This section determines the thickness of a film with (110) faces for which MgO (rock salt) attains an ionisation energy of 4.334 eV, to within 0.008 eV, using RPBE+D3 calculations in GPAW 26.7.0. Structural relaxation had been carried out with PBEsol before the properties were calculated. Runs can be carried out only at 4.5, 7.4, 10.4 and 13.4 Å, so the answer has to be found among these settings.

The first calculation, at 10.4 Å, gives 4.501 eV. Because the result is too high and a single run cannot reveal the direction to take, a further calculation follows at 7.4 Å. It gives 4.485 eV. This moved towards the target without reaching it. Continuing in the same direction, a run at 4.5 Å gives 4.339 eV. This is close enough to the target to end the search, which took three runs in total.